Target: a change in volume per atom of -3.786 % for PdIr3SiGe (Pmma), within 0.200 %. Calculations with PBE in VASP search over pressure. Only the settings 3, 6, 9 and 12 GPa are available for runs.

At 3 GPa, the result is -1.315 %. The first run used the extreme setting and gave a value that is too high, so only settings on one side remain. The next is 6 GPa, which gives -2.526 %.

The last two runs, joined by a straight line, point to about 9.1 GPa. 9 GPa is the closest available and gives -3.649 %. That meets the target of -3.786 % within tolerance. The search stops here, after three runs.